For Cd7Te4Se2S (Cm), the question is which biaxial strain in the (001) plane yields a volume per atom of 32.881 Å³ within 0.040 Å³. Calculations with PBE, carried out in VASP 6.6.1, provide the answer. It should be kept in mind that the calculations were restricted to -1.6, -0.8, 0, +0.8 and +1.6 %.

We begin at 0 %, where the calculation yields 32.735 Å³. The current value is too low, and the physics offers a clear guide here: stretching a crystal usually gives it more volume. Following this, the search turns to +1.6 %, where the value is 33.071 Å³.

From a linear estimate based on the last two runs, the target should lie near +0.70 %. A run at the nearest available setting, +0.8 %, gives 32.909 Å³. The value falls within the tolerance, and the search stops here, having used three runs.